The strain normal to the plane of Ba2TeS (R-3m) should come to −0.67 %, within 0.20 %. I search over the biaxial strain in the (0001) plane, with PBEsol in Quantum ESPRESSO. I have no settings other than -1.5, -0.75, +0.75 and +1.5 % to work with.

Starting point −0.75 %. Result: 0.75 %.

So far the result is too high. I know that a crystal that is stretched in a plane usually gets thinner across it. That points to +1.5 %, and there I got −1.52 %.

The last two points, joined by a straight line, put the target near +0.66 %. Closest available: +0.75 %. It gives −0.75 %.

This result is within the tolerance, so no further runs are needed.